### Finding the shear strain between [110] and [001] that gives LuInCu2 (Heusler) a chosen Fermi velocity

For LuInCu2 (Heusler), we search for the shear strain between [110] and [001] that brings the Fermi velocity to 7.256 ×10⁵ m/s, allowing a deviation of 0.006 ×10⁵ m/s. All runs use PBE in CP2K. The structures were not relaxed with the same method: that step was done earlier with PBEsol. Only the following settings are available for runs: 0, +0.75, +1.5 and +2.25 %.

We begin at 0 % and obtain 7.319 ×10⁵ m/s. The result at the extreme setting exceeds the target, which leaves settings on a single side. Of these, +0.75 % is the next to run, and it returns 7.292 ×10⁵ m/s. Drawing a straight line through the last two results, we expect the target near +1.75 %. We run at +1.5 %, the closest setting available, and obtain 7.253 ×10⁵ m/s. We have reached the target of 7.256 ×10⁵ m/s within the tolerance, which ends the search.